The question here is at which strain along [001] under uniaxial stress the volume per atom of TiNi2PtSi4 (Pm) comes to 13.49 Å³, to within 0.01 Å³. Calculations with PBEsol in VASP are used to find it. Calculations can be run only at the settings -3, -2, -1 and 0 %.

We begin at 0 %, which gives 13.55 Å³.
The result is too high. Physics helps with the next choice here: stretching a crystal usually gives it more volume. Following this, we move to -2 %, which gives 13.49 Å³.
This value is close enough to the target, so the search is finished.